Effect of pressure on the volume per atom of CrAgTeSe (R3m), with a target value in view

Using PBEsol in VASP, I look for the pressure at which CrAgTeSe (R3m) reaches a volume per atom of 25.14 Å³, within 0.30 Å³. I can run calculations only at the following settings: 0, 2, 4 and 8 GPa.

I start at 0 GPa and obtain 26.21 Å³. So far the result is too high. Because pressure lowers the volume per atom, the next run used 2 GPa. It gives 25.05 Å³. It matches the target of 25.14 Å³ within the tolerance. Search complete.